The task is to find, among 10 crystals of three elements, one with a maximum instantaneous d-shell moment of 1.618 μB, within 0.080 μB. Candidates are calculated one by one with PBEsol+DMFT in w2dynamics. These calculations start from structures already relaxed with PBEsol. The calculations assume a paramagnet at 600 K.

Below are the candidates with their maximum lasting d-shell moment, taken from earlier calculations.

| candidate | max. lasting moment of a d shell (μB) |
|---|---|
| V2ZnAl5 (Cmmm) | 0.389 |
| MnFeB (P4/mbm) | 0.649 |
| MnPtGe (P6_3/mmc) | 3.421 |
| FeCo6Pd (Pmm2) | 2.186 |
| Ni3Ag4Mo (R3m) | 0.406 |
| Mn4Al5Ni (P4/mmm) | 2.255 |
| HfTiRu3 (P4mm) | 0.185 |
| VGaCo2 (Heusler) | 0.566 |
| Ta3NbN2 (P3m1) | 0.000 |
| Cr2Pd3Pt3 (Fmmm) | 3.645 |

Earlier work on crystals of three elements links maximum lasting d-shell moment to maximum instantaneous d-shell moment. A larger maximum lasting d-shell moment mostly comes with a larger maximum instantaneous d-shell moment. The choice of candidates follows this.

MnPtGe is calculated first and gives 3.592 μB. Above target. We move to a smaller maximum lasting d-shell moment and calculate Ta3NbN2, at 0.000 μB. This gives 1.679 μB. The result matches the target within the tolerance. The search ends with this crystal after two runs.